The task is to find the share of Sb replaced by As at which BSb (zinc blende) has a Debye temperature of 576.6 K, allowing a deviation of 10.0 K. To do so, we perform calculations with AM05 in VASP. The available settings are limited to 0, 25, 50, 75 and 100 %, and the answer must be sought among these.

The first run, at 75 %, gives 607.0 K.

We are above the target, and from one result we cannot yet tell the direction. We therefore calculate at 25 % as well, with the result 506.6 K.

If we draw a straight line through the last two runs, it meets the target at roughly 60 %. We therefore take the nearest available setting, 50 %, and obtain 551.1 K.

No available setting gives a result within the tolerance. The neighbouring settings 50 % and 75 % give results on either side of the target of 576.6 K, yet both miss it. Of these, 50 % comes closest, with 551.1 K. Interpolating linearly between them, we would expect the target at about 61 %.

The table below lists all the runs described above, in the order in which they were carried out.

| share replaced (%) | elastic Debye temperature (K) |
|---|---|
| 75 | 607.0 |
| 25 | 506.6 |
| 50 | 551.1 |